Here we search 11 films that contain silicon for one with a work function of 4.3 eV, with a tolerance of 0.1 eV. Each step is a PBEsol calculation in VASP for a single candidate. The following table collects the mean nearest-neighbour distance of each candidate from earlier calculations.

```json
[
  {"candidate": "TiNiSi2(100)", "crystal structure": "Pmmn", "film": "3.8 Å", "mean nearest-neighbour distance (Å)": 2.330},
  {"candidate": "Ni2Si(111)", "crystal structure": "antifluorite", "film": "12.1 Å", "mean nearest-neighbour distance (Å)": 2.247},
  {"candidate": "PdPt4Si2Ge(100)", "crystal structure": "–", "film": "7 Å, Pd at the surface", "mean nearest-neighbour distance (Å)": 2.371},
  {"candidate": "PtSi(100)", "crystal structure": "–", "film": "8 Å, Si at the surface", "mean nearest-neighbour distance (Å)": 2.385},
  {"candidate": "NiSi2(11-20)", "crystal structure": "P-3m1", "film": "7.1 Å", "mean nearest-neighbour distance (Å)": 2.270},
  {"candidate": "TiSi2(010)", "crystal structure": "Fddd", "film": "4.1 Å", "mean nearest-neighbour distance (Å)": 2.458},
  {"candidate": "CoPtSiGe(100)", "crystal structure": "P2_1", "film": "9.5 Å", "mean nearest-neighbour distance (Å)": 2.355},
  {"candidate": "LaTiSi2(110)", "crystal structure": "Pmn2_1", "film": "10.1 Å", "mean nearest-neighbour distance (Å)": 2.574},
  {"candidate": "HfTiNi2Si4(100)", "crystal structure": "–", "film": "8 Å, Hf at the surface", "mean nearest-neighbour distance (Å)": 2.391},
  {"candidate": "ZrSi(010)", "crystal structure": "Pnma", "film": "3.8 Å", "mean nearest-neighbour distance (Å)": 2.549},
  {"candidate": "SrSi2(11-20)", "crystal structure": "–", "film": "10 Å, Sr at the surface", "mean nearest-neighbour distance (Å)": 2.666}
]
```

Among films that contain silicon, earlier results show that the work function is mostly smaller when the mean nearest-neighbour distance is larger. This guides our choice of candidate.

The first candidate is TiNiSi2(100), and its work function comes out as 4.7 eV. The result is above the target. Following the rule of thumb, we move to a larger mean nearest-neighbour distance and choose TiSi2(010) (2.458 Å), which gives 4.5 eV. From a linear estimate through the last two points, the target lay near a mean nearest-neighbour distance of 2.586 Å. The nearest candidate left was LaTiSi2(110), with 2.574 Å. Its result was 3.3 eV. Too low. The next candidate should have a smaller mean nearest-neighbour distance, so we take ZrSi(010), at 2.549 Å, and get 3.9 eV. The search is now finished, and it has not found the crystal we were after. From the rule behind the search and the values computed so far, the mean nearest-neighbour distance should fall between 2.458 Å and 2.549 Å. Checking the remaining candidates shows that none of them is in this range. The nearest result came from TiSi2(010), at 4.5 eV.